Here is the question. Which of these 15 crystals that contain nitrogen has an estimated Vickers hardness of 5.4 GPa, within 0.4 GPa? We calculate the estimated Vickers hardness one candidate at a time, with MACE-MPA-0 in MACE.

First, the known values. Earlier calculations give each candidate's formation energy, as listed here.

| candidate | formation energy (eV/atom) |
|---|---|
| B4PN3 (P-43m) | -0.52 |
| GaIn5AsN5 (Cm) | 0.03 |
| Ga6As3P2N (P3m1) | -0.26 |
| In4PN3 (P-43m) | 0.06 |
| Ga6As4PN (Pm) | -0.28 |
| AlIn3N4 (P3m1) | -0.26 |
| Al3BP2N2 (P-4m2) | -0.79 |
| Ga2In5N7 (R3m) | -0.06 |
| In5P4N (R3m) | -0.08 |
| Al2GaInP2N2 (Pm) | -0.46 |
| Ge2SnN4 (I-42d) | 0.05 |
| AlGaB2N4 (Cm) | -0.76 |
| Al4PN3 (Cm) | -1.03 |
| GaIn5As3N3 (Cm) | 0.00 |
| B3P2N (Imm2) | -0.33 |

For crystals that contain nitrogen, a higher formation energy mostly goes with a lower estimated Vickers hardness. That is what earlier results show. So it guides which candidate we pick.

First up is In5P4N, which gives 4.3 GPa. The value is below the target. Next comes a crystal with a lower formation energy: Ga6As3P2N, at -0.26 eV/atom. Its result is 4.4 GPa. Too low. We move to B3P2N, whose formation energy is lower at -0.33 eV/atom. That gives 15.1 GPa. Above target. We go to Ga6As4PN, with its higher formation energy of -0.28 eV/atom, and get 5.1 GPa. That is close enough to the target. This crystal is the one, and it took four runs to find.